Task: find the biaxial strain in the (0001) plane at which AlH3 (R-3c) has a minimum direct gap of 2.35 eV (tolerance 0.01 eV). Method: PBE, in ABINIT 10.8.3. The admissible settings are -2.4, -1.6, -0.8 and 0 %, and no others.

Run 1 (0 %): 2.23 eV. Since the first run already sat at an end of the range and came out too low, every remaining candidate lies on one side of it. Next: -0.8 %. Result: 2.29 eV. Estimate (straight line, last two runs): -1.60 %. Available setting closest to it: -1.6 %, with 2.35 eV. This is close enough to the target, and the search ends here after three runs.